Finding the pressure that gives H2SeC4N (P2_1/c) a set minimum direct gap

The minimum direct gap of H2SeC4N (P2_1/c) depends on the pressure. We look for the setting that gives 2.88 eV, within 0.01 eV. Each run uses r2SCAN+D3(BJ) in the unnamed code. We can run the calculation only at 0, 0.5, 1 and 1.5 GPa.

We start at 0 GPa. The result is 2.95 eV. The first run used a setting at one end of the range and gave a value that is too high. Only settings on one side remain. The next run therefore uses 1 GPa, which gives 2.87 eV. That is close enough to 2.88 eV, and we stop here after two runs.